The goal is to find the biaxial strain in the (0001) plane that gives Al2GaInO6 (R3) a strain normal to the plane of -0.7 %, within 0.1 %. Calculations with SevenNet-0 in SevenNet are used for this. Results can be computed for -2, -1, +1 and +2 %, but not for any other setting.

The first run, at -2 %, gives 1.5 %. So far the result is too high. Since a crystal that is stretched in a plane usually gets thinner across it, the next setting should be -1 %. The run with -1 % gives 0.7 %. A straight line through the last two runs reaches the target at about +0.7 %. The nearest available setting is +1 %. It gives -0.7 %. This is within the tolerance. The search is complete.